Tuning the band gap of GaAlN2 (Pm) by biaxial strain in the (100) plane

At what biaxial strain in the (100) plane is the band gap of GaAlN2 (Pm) equal to 1.880 eV, within 0.007 eV? PW91 calculations in GPAW 26.7.0 give the answer. Before these calculations, each structure was relaxed with PBEsol. The available settings are -1.5, -0.75, 0, +0.75 and +1.5 %, and no others can be run.

The search starts at 0 %, with a result of 1.862 eV. The value is below the target. With one run the direction is unknown, so a second run follows at +0.75 %. It gives 1.786 eV.

That step made things worse. At -1.5 %, on the opposite side, the result is 1.923 eV. By a straight line through the last two points, the target lies at about -0.79 %. -0.75 % is the nearest setting and gives 1.899 eV. The search ends without a match. The target of 1.880 eV falls between the results for -0.75 % and 0 %, which are adjacent settings, and both miss the tolerance. 0 % comes closest at 1.862 eV. Linear interpolation puts the target near -0.36 %.